The aim here is to find the strain along [0001] under uniaxial stress at which MgPbSeS (R3m) has a band gap of 0.71 eV, to within 0.01 eV. The runs were done with vdW-DF-cx in Quantum ESPRESSO. Be aware that the structures were not relaxed with the same method. The relaxation was done earlier with PBEsol. Bear in mind that we can only look at -2.4, -1.2, 0, +1.2 and +2.4 %, since those are the settings for which runs can be done here.

The search begins at 0 %, which gives 0.75 eV. Too high so far, and one point is not enough to choose a direction. The second run, at +2.4 %, gives 0.66 eV. From the last two runs, a linear estimate places the target at about +1.1 %. At +1.2 %, the closest available setting, the result is 0.70 eV. The run at +1.2 % gives 0.70 eV, which lies within tolerance of the target, so the search stops after three runs.